The search covers 9 crystals of space group P-3m1, looking for one with a Debye temperature of 801 K, within 20 K. Each candidate is calculated separately with PBE in VASP 6.6.1. The following table lists the volume per atom of the candidates, known from earlier calculations.

| candidate | volume per atom (Å³) |
|---|---|
| NaLiTa2O4 | 10.5 |
| Li2ZrN2 | 10.2 |
| SiGe | 22.0 |
| ScInN2 | 12.3 |
| NaLiV2O4 | 9.0 |
| Cd3TeSe2 | 25.3 |
| NaLiNb2O4 | 10.4 |
| CdPb2Te3 | 33.1 |
| Ga2O3 | 11.8 |

Within crystals of space group P-3m1, earlier results link a larger volume per atom to a lower Debye temperature in most cases. That link steers the choice.

For ScInN2, the first candidate, the result is 607 K.

Since the result is too low, the search turns to NaLiV2O4, whose volume per atom is smaller at 9.0 Å³. Its result is 792 K.

That is close enough to the target to end the search, after two runs, with this crystal.